**A target minimum direct gap for AlGa5P6 (P3m1): search over the shear strain between [0001] and [1-100]**

The minimum direct gap of AlGa5P6 (P3m1) is to be brought to 2.51 eV, within 0.01 eV. The required shear strain between [0001] and [1-100] is found by runs with HSE06@PBE, done in GPAW 26.7.0. The crystal structures were relaxed beforehand with PBEsol. This is a different method. The runs are limited to 0, +2.25, +4.5 and +6.75 %.

A first run at 0 % gives 2.57 eV. Too high a value was returned by the first run. That run had been made at an extreme setting. For this reason the remaining candidates all lie on one side, and +2.25 % is taken next. The result is 2.51 eV. This is within the tolerance, and the search ends.